Finding the strain along [010] under uniaxial stress that gives W2Mo2SeS7 (Pm) a prescribed volume per atom

Calculations with PBE+D3(BJ) in VASP 6.6.1 are used to determine the strain along [010] under uniaxial stress at which the volume per atom of W2Mo2SeS7 (Pm) equals 17.30 Å³, within 0.02 Å³. The settings at which a calculation may be performed are restricted to -3, -2, -1 and 0 %.

A starting value of 17.67 Å³ is obtained at 0 %. The next setting is fixed by the observation that stretching a crystal usually gives it more volume. As the present value is too high, the run is made at -1 %. It gives 17.55 Å³. A straight-line estimate from the last two runs gives approximately -3.1 %. The nearest possible setting, -3 %, is taken, and a value of 17.31 Å³ results. Since this lies within the tolerance, no further run is needed.